For ZrTiGe2O6 (Pmm2), the volume per atom depends on the pressure. Runs with PBEsol in GPAW 26.7.0 are used to find where it equals 12.615 Å³, within 0.060 Å³. The settings open to calculation are 0, 3, 6 and 12 GPa.

At 6 GPa, the calculation yields 12.285 Å³. The current value is too low. Since pressure lowers the volume per atom, the setting should move accordingly. The next run uses 0 GPa. Its value is 13.011 Å³. The last two runs define a straight line. It meets the target at roughly 3.3 GPa, so the next run is at 3 GPa. The value is 12.601 Å³. This meets the target of 12.615 Å³ within the tolerance. The search stops after three runs.